## Adjusting the strain normal to the plane of CoSi (P2_13) by biaxial strain in the (001) plane

Calculations with PBE in VASP 6.6.1 are carried out at several settings of biaxial strain in the (001) plane in order to determine where the strain normal to the plane of CoSi (P2_13) reaches -0.4 %, within 0.1 %. The set of admissible settings is restricted to -1, -0.5, +0.5 and +1 %.

The first run, at -0.5 %, gives 0.4 %. The present value is too high. As a crystal that is stretched in a plane usually gets thinner across it, the appropriate next setting is +0.5 %. The calculation at this setting gives -0.4 %. As this lies within the tolerance, the search terminates here.